## Searching crystals of space group Pm that contain antimony for a given formation energy

We want to find, among 10 crystals of space group Pm that contain antimony, a crystal with a formation energy of −0.219 eV/atom, allowing 0.010 eV/atom either way. The formation energy is calculated one candidate after another with PET-MAD-S 1.6 in UPET.

The table below lists, for each candidate, the mean nearest-neighbour distance obtained in earlier calculations.

```
candidate      mean nearest-neighbour distance (Å)
Ga3InSb4                                    2.6751
Al4Ga4SbAs7                                 2.4652
Al4Ga4SbP7                                  2.3774
Al4Ga4SbN7                                  1.9455
Al2GaInSbAsP2                               2.4581
Al3GaSb2AsP                                 2.4765
GaIn5Sb3As3                                 2.6514
Al4SbAs2P                                   2.4541
GaIn2Sb2As                                  2.6322
In4SbAs2N                                   2.4317
```

For crystals of space group Pm that contain antimony, earlier results indicate that mean nearest-neighbour distance and formation energy mostly rise together: those with a larger mean nearest-neighbour distance tend to have a higher formation energy. We let this steer the search. We start with Al4Ga4SbAs7, for which the calculation gives −0.492 eV/atom. Since the result is too low, we choose Ga3InSb4, whose mean nearest-neighbour distance of 2.6751 Å is larger. The calculation gives −0.212 eV/atom. We have therefore found the crystal we were looking for, after two runs in total.